## Finding a crystal with a given formation energy among crystals that contain chlorine

Which of 12 crystals that contain chlorine has a formation energy of -1.78 eV/atom, within 0.08 eV/atom? We answer this one candidate at a time. Each calculation uses PBE in CP2K. From earlier calculations we have the following volumes per atom.

```
candidate    structure  volume per atom (Å³)
AgCl         rock salt                  22.4
LiClO4            Cmcm                  13.2
Cs2LiScCl6        R-3m                  29.3
LiNbCl3       P6_3/mmc                  29.0
Ni2NCl            P4_2                  14.6
CsInCl3       P6_3/mmc                  34.8
Rb2WCl6          Fm-3m                  29.6
K2ICl             R-3m                  38.9
CsLaCl4           R-3m                  35.0
AgCl              Cmcm                  21.4
KLaCl4            R-3m                  31.2
Na4MgTe2Cl2     I4/mmm                  26.5
```

For crystals that contain chlorine, volumes per atom and formation energies mostly move in opposite directions in earlier results. So a larger volume per atom points to a lower formation energy. The choice follows this rule.

The first candidate is AgCl (Cmcm). Its formation energy comes out as -0.47 eV/atom. This is too high. So a crystal with a larger volume per atom comes next. That is CsInCl3, with a volume per atom of 34.8 Å³. It gives -1.35 eV/atom. The value is too high. We choose K2ICl, whose volume per atom is larger, at 38.9 Å³. It returns -1.79 eV/atom. This crystal fits. The search is complete after three runs.